Selecting from crystals that contain magnesium by band gap

Find which of 14 crystals that contain magnesium has a band gap within 0.20 eV of 1.01 eV. Each candidate is calculated in turn, using LAK in VASP. We begin with the formation energy of each candidate, known from earlier calculations.

| candidate | formation energy (eV/atom) |
|---|---|
| Mg2Pb (CdI2 type) | 0.075 |
| Mg2Bi2O7 (C2/m) | −1.542 |
| MgSn2O5 (Cmcm) | −2.238 |
| Mg2HfTiO6 (R3) | −3.419 |
| SrMg2Pb (P4/mmm) | −0.051 |
| BaMgGe (P4/nmm) | −0.526 |
| BaCaMg4As4 (P2/m) | −1.003 |
| Mg2Cd2TeSe3 (Cm) | −1.029 |
| MgB2 (P6/mmm) | −0.145 |
| Mg5SeS4 (I-4m2) | −1.640 |
| Mg3ZnSe4 (P4/mmm) | −1.106 |
| Mg5Au (R32) | −0.178 |
| MgAu2 (I4/mmm) | −0.417 |
| Mg3Ti2ZnSi2O12 (P1) | −3.009 |

Earlier results for crystals that contain magnesium show that those with a higher formation energy mostly have a smaller band gap. This guides the choice.

The calculation for MgAu2, taken first, gives 0.00 eV. Below target, so the next candidate has a lower formation energy. This is Mg3ZnSe4, at −1.106 eV/atom, giving 0.94 eV. That is close enough to the target, so this crystal is the answer.